Adjusting biaxial strain in the (001) plane to reach a target volume per atom for GaInBi2 (P4/mmm)

At which biaxial strain in the (001) plane does the volume per atom of GaInBi2 (P4/mmm) reach 28.4 Å³, within 0.1 Å³? I answer this with PBE calculations in GPAW. The workflow only runs at a fixed set of settings, so I can choose among 0, +1.5, +3 and +4.5 % and no other values.

Starting at +4.5 %, I get 29.3 Å³. At this point the result was too high. It is known that stretching a crystal usually gives it more volume, so the next run used +3 % and gave 28.8 Å³. The straight line through the last two results crosses the target at about +1.8 %. At the nearest setting, +1.5 %, I get 28.4 Å³. With that, the target is met and no further runs are needed.